**Finding the biaxial strain in its plane at which Hf2SnSe3S3 (single layer) reaches a target effective electron mass**

To find the biaxial strain in its plane at which the effective electron mass of Hf2SnSe3S3 (single layer) is 0.33 mₑ, within 0.01 mₑ, I ran a series of calculations with PBE in VASP. Runs are possible only at -3, -1.5, 0, +1.5 and +3 %, so that is the set of settings to choose from.

My starting point was +3 %, and the result there was 0.43 mₑ.
Because the run at the end of the range already gave too high a value, the remaining candidates all lay on one side of it. Of those, 0 % was next, and it gave 0.38 mₑ.
A straight line through the last two runs reaches the target at about -3.0 %, and the nearest setting available is -3 %, which gave 0.33 mₑ.
This run, at -3 %, gave 0.33 mₑ, which is close enough to 0.33 mₑ, and so three runs were enough.